Finding the pressure that gives In2O3 (Ia-3) the wanted volume per atom

For In2O3 (Ia-3), I look for the pressure that brings the volume per atom to 12.70 Å³, with a tolerance of 0.04 Å³. Each run is a PBE calculation in GPAW 26.7.0. I can only run the calculation at the following settings: 0, 3, 6, 9 and 12 GPa.

I start with a run at 0 GPa and obtain 13.54 Å³. My result is too high at this point. Since pressure lowers the volume per atom, the next setting should be 3 GPa. It gives 13.28 Å³. A straight line through the last two runs reaches the target at about 9.7 GPa. The nearest setting available is 9 GPa, which gives 12.83 Å³. A linear estimate based on the last two runs gives about 10.7 GPa. Since 12 GPa is the nearest setting available, I run it and find 12.63 Å³. Neither 9 GPa nor 12 GPa gives a result within the tolerance, although the target of 12.70 Å³ lies between them and no setting is available in between. The closest is 12 GPa with 12.63 Å³. Interpolating linearly, I estimate that the target is reached at about 11.0 GPa.